# Finding the biaxial strain in the (001) plane that gives Fe3CoNi2 (P4/mmm) a chosen density

Which biaxial strain in the (001) plane gives Fe3CoNi2 (P4/mmm) a density of 8.304 g/cm³, within 0.009 g/cm³? To find out, we calculate the density with PBE in VASP 6.6.1 at several settings. We can carry out runs at -1, 0, +1 and +2 % and at no other settings.

At 0 %, the starting point, the result is 8.418 g/cm³. So far the value is too high. Physics gives a clear hint here: stretching a crystal usually lowers its density. Following that hint, we move to +1 % and obtain 8.354 g/cm³. The last two points, joined by a straight line, reach the target at about +1.8 %. At +2 %, the nearest setting, the result is 8.303 g/cm³. That is close enough to the target of 8.304 g/cm³, so we stop.